**Finding the biaxial strain in the (001) plane that gives Al3GaIn2N6 (Cm) a chosen volume per atom**

Here the task is to find the biaxial strain in the (001) plane that brings the volume per atom of Al3GaIn2N6 (Cm) to 12.01 Å³, with a tolerance of 0.02 Å³. The runs are done with PBEsol in VASP. For this question I work with the settings -1.5, -0.75, 0, +0.75 and +1.5 % only, because those are the ones at which a run can be done.

I begin at +1.5 %, which gives 12.34 Å³. The value so far is too high. Since stretching a crystal usually gives it more volume, I move to +0.75 %, which gives 12.23 Å³. If the value changed linearly, the target would be reached at about −0.75 %. The closest available setting is −0.75 %. It gives 12.02 Å³. The result lies within the tolerance of the target, so I am done after three runs.

Here I summarise all of the runs above, keeping the order in which I made them.

| strain (%) | volume per atom (Å³) |
|---|---|
| 1.5 | 12.34 |
| 0.75 | 12.23 |
| −0.75 | 12.02 |